Among 8 crystals of space group Cmc2_1, I searched for a band gap of 6.7 eV within 0.2 eV, running HSE06 in the unnamed code for one candidate at a time. The input structures are r2SCAN-relaxed. Candidates with their known mean atomic mass:

```
candidate	mean atomic mass (u)
ZnCd2Te3	112.17
LaTaTe4	138.38
Si2N2O	20.04
LaTaO4	63.98
Ag2SiTe3	104.44
MoP2	52.63
Ag2SnTe3	119.54
Ga2BP3	40.53
```

Previous results for crystals of space group Cmc2_1 say that a higher mean atomic mass mostly means a smaller band gap, at least within this group. The search relies on that.

First candidate: Ga2BP3, with a band gap of 1.9 eV. Too low. Moving to a lower mean atomic mass, I ran Si2N2O (mean atomic mass 20.04 u) and got 6.6 eV. That is close enough to 6.7 eV to be within the tolerance, so this crystal is the one sought.